Finding a target density of states near the Fermi level among crystals that contain scandium

Which of 11 crystals that contain scandium has a density of states near the Fermi level of 0.894 states/eV per atom, within 0.030 states/eV per atom? I calculate the density of states near the Fermi level with r2SCAN+SOC in the unnamed plane-wave code, one candidate at a time.

The following table gives the known mean atomic mass of every candidate.

```
candidate,structure,mean atomic mass (u)
ScTaN2,P6_3/mmc,63.48
ScSe,rock salt,61.96
LiScAuSn,F-43m,91.89
ScSi2,Cmcm,33.71
ScGa2Ru,Heusler,71.37
ScCu3,I4/mmm,58.90
La3ScO,Pm-3m,95.54
ScCd2Ru,Heusler,92.71
ScP,rock salt,37.97
YScSb,P4/nmm,85.21
ScTe,rock salt,86.28
```

Among crystals that contain scandium, earlier results show that a higher mean atomic mass mostly comes with a higher density of states near the Fermi level. So I use the mean atomic mass to decide which candidate to try.

1. Starting with ScGa2Ru, I find 0.400 states/eV per atom.
2. This is too low, so I take a crystal with a higher mean atomic mass next: La3ScO, whose mean atomic mass is 95.54 u. It gives 0.909 states/eV per atom.

It matches the target of 0.894 states/eV per atom within the tolerance, so this is the crystal I was looking for.